The band gap of Hf2SiSnO8 (I-4m2) depends on the biaxial strain in the (100) plane. The aim is a value of 3.43 eV, within 0.04 eV. The runs use r2SCAN+D3(BJ)-ATM in the unnamed code. Calculations are available only at 0, +1.5, +3 and +4.5 %.

Run 1 is at 0 % and gives 4.23 eV. The first run used an extreme setting. Its value was too high. Only settings on one side remain. The next run uses +1.5 %. It gives 3.86 eV.

By a straight line through the last two results, the target lies at about +3.2 %. Of the available settings, +3 % is nearest. It yields 3.61 eV. A straight line through the last two runs reaches the target at about +4.1 %. The nearest available setting is +4.5 %. It gives 3.42 eV. This value is close enough to the target. The search is complete.

For reference, the following table gives every run in the order in which it was made.

| strain (%) | band gap (eV) |
|---|---|
| 0 | 4.23 |
| 1.5 | 3.86 |
| 3 | 3.61 |
| 4.5 | 3.42 |